Here we search 13 crystals of space group P3m1 that contain carbon for one whose density comes to 4.43 g/cm³ within 0.20 g/cm³. Calculations with PET-MAD-S 1.6 in UPET 0.3.1 are run for one candidate at a time. To guide the search, we can use the mean atomic mass of each candidate, which is already known and given in the table.

```
candidate	mean atomic mass (u)
Zr3Mo3C2N4	53
Si4GeSnC4	35
HfTi2CN2	52
Si5C	25
HfSi2SnC2	63
ZrSi2C3	31
Si7C	26
Ge2Pb9C	169
Si11C	27
MoC	54
HfSi7C8	29
Nb5MoB3C3	52
Ta3NbC2	110
```

For crystals of space group P3m1 that contain carbon, earlier results show that the mean atomic mass and the density mostly rise together, so that a higher mean atomic mass goes with a higher density. We used this trend to pick the next candidate.

1. The first candidate is MoC, and its density comes out as 7.52 g/cm³.
2. Since we are above the target, we look for a lower mean atomic mass. For Si5C it is 25 u, and the result is 2.53 g/cm³.
3. If the result changes linearly with the mean atomic mass through the last two points, the target lies at about 36 u. We therefore take Si4GeSnC4, whose mean atomic mass of 35 u is the closest left, and get 4.43 g/cm³.

With this result the crystal meets the requirement, and the search stops.